For Si3N4 (P6_3/m), the question is what biaxial strain in the (11-20) plane gives a minimum direct gap of 5.05 eV, within 0.02 eV. Runs at different settings were calculated in VASP with SCAN. The crystal structures used here had been relaxed beforehand with a different method, PBEsol. Only a fixed set of settings is available for the runs, namely 0, +0.75, +1.5 and +2.25 %.

Starting at 0 %, the calculated value is 5.17 eV. Since the first result was too high and it came from the setting at the very end of the range, the search had to move in the only direction left. This led to +1.5 %, which gave 4.94 eV. The last two results suggest, using a straight line, that the target lies at about +0.78 %. The run at +0.75 %, the nearest available setting, gives 5.05 eV. The result is within the tolerance, so the search is complete after three runs.